Which of 11 crystals that contain molybdenum has a volume per atom of 25.3 Å³, within 0.5 Å³? The volume per atom is calculated with rVV10 in the unnamed plane-wave code, one candidate at a time. The table gives the mean atomic mass, already known, for every candidate.

| candidate | structure | mean atomic mass (u) |
|---|---|---|
| W3MoO8 | P-6m2 | 65 |
| Mo3Te5Se | R3 | 112 |
| TiMo3Se3S5 | P3m1 | 61 |
| MoSn2Se6 | C2/m | 90 |
| MoS3 | Cmcm | 48 |
| NbMoSeS3 | Pm | 61 |
| Pt2Mo2Te7Se | Pm | 130 |
| WMoO6 | Pmn2_1 | 47 |
| W3MoTe4Se4 | Pm | 123 |
| WMoO6 | Pm | 47 |
| NbMo3S8 | Imm2 | 53 |

For crystals that contain molybdenum, earlier results link a higher mean atomic mass mostly to a larger volume per atom. The search uses this to choose candidates. Starting with WMoO6 (Pm) gives 12.9 Å³. The result is too low, so Mo3Te5Se follows, with a higher mean atomic mass of 112 u. It yields 26.1 Å³. Too high. Next is MoSn2Se6, whose mean atomic mass is lower at 90 u, giving 25.4 Å³. The value falls inside the tolerance, so the search stops with this crystal.